**Locating the strain along [110] under uniaxial stress at which InAs (zinc blende) attains a given volume per atom**

We sought the strain along [110] under uniaxial stress at which the volume per atom of InAs (zinc blende) reaches 28.13 Å³ to within 0.02 Å³, using HSE06 calculations in the unnamed code. Runs are available at -2.25, -1.5, -0.75 and 0 % and at no other settings.

An initial calculation at -0.75 % returned 28.38 Å³. The current result was too high, and given that stretching a crystal usually gives it more volume, the appropriate next setting was -2.25 %. This run returned 28.12 Å³. The result is within the tolerance, and no further runs were needed. In total the search took two runs.